### Finding the pressure that gives AlBN2 (P-6m2) the wanted density

The question for AlBN2 (P-6m2) is which pressure puts its density at 2.304 g/cm³, allowing 0.010 g/cm³ either way. We find out with r2SCAN+D3(BJ) calculations in GPAW. The settings available for the runs were 0, 1, 2 and 4 GPa, and no others.

Our first run is at 4 GPa, and it comes out at 2.466 g/cm³.

The value so far is too high. Since pressure raises the density, the next setting should lie on the side that corrects this, so we try 2 GPa, which gives 2.366 g/cm³.

From the last two runs, a linear estimate gives about 0.8 GPa. We take the nearest available setting, 1 GPa, and obtain 2.308 g/cm³.

That is close enough to the target of 2.304 g/cm³, and the search stops after three runs.